Which strain along [0001] under uniaxial stress gives Si3Ge5 (P3m1) a volume per atom of 21.92 Å³? We accept results within 0.03 Å³. The calculations use CP2K with PBEsol. Only a fixed set of settings can be used. These are -3.6, -2.4, -1.2 and 0 %.

We begin with 0 % and obtain 22.27 Å³.

The last run gives a value that is too high. The next setting follows from the fact that stretching a crystal usually gives it more volume. It is -2.4 %, and it gives 21.94 Å³.

This meets the target. The search is over after two runs.